The biaxial strain in the (001) plane at which NbMoO5 (Amm2) reaches the wanted in-plane stress

The in-plane stress of NbMoO5 (Amm2) should come to 4.5 GPa, within 0.9 GPa. I searched for the biaxial strain in the (001) plane that does this, using PET-OMat-S in UPET 0.3.1. Keep in mind that the settings are limited to -2.4, -1.2, +1.2 and +2.4 %.

I began with a run at -2.4 %. It came out at -9.5 GPa. We are too low at this point. It is known that more stretching needs more tensile stress. That points to -1.2 %, which gives -4.5 GPa. Drawing a straight line through the last two points gives about +1.0 %. The closest I could run was +1.2 %, which gave 4.5 GPa. This lies within the tolerance of the target. The search took three runs.